The question was at which strain along [001] under uniaxial stress the volume per atom of K2Te (antifluorite) would reach 43.96 Å³, within 0.03 Å³. Calculations with PBEsol in GPAW were used to answer it. Calculations could be performed at -1, 0, +1 and +2 %, and at these settings alone.

The search began at 0 %, where the value came out at 43.77 Å³. The current result was too low. As stretching a crystal usually gives it more volume, the setting was moved to +1 %, where the value came out at 43.96 Å³. With this value inside the tolerance, the search was complete after two runs.